Calculations with r2SCAN in VASP are used to find the share of Mg replaced by Sn at which the lattice parameter a of Mg3ZnO4 (Cmmm) comes to 7.62 Å, within 0.08 Å. Runs are possible at 0, 33.3, 66.7 and 100 %, and not at any setting in between.

Starting at 33.3 %, the calculation gives 6.41 Å. The value is too low, but one run alone does not show the direction. A run at 66.7 % follows and gives 6.52 Å. The result approached the target but fell short, so the search continues at 100 %, which gives 7.63 Å. This is close enough to the target to fall within the tolerance, and the search finishes with three runs. An interpolation between the runs places the exact value of 7.62 Å at about 99.7 %.

The runs described so far are gathered below, listed in the order in which they were performed.

```
share replaced (%)  a (Å)
33.3                 6.41
66.7                 6.52
100                  7.63
```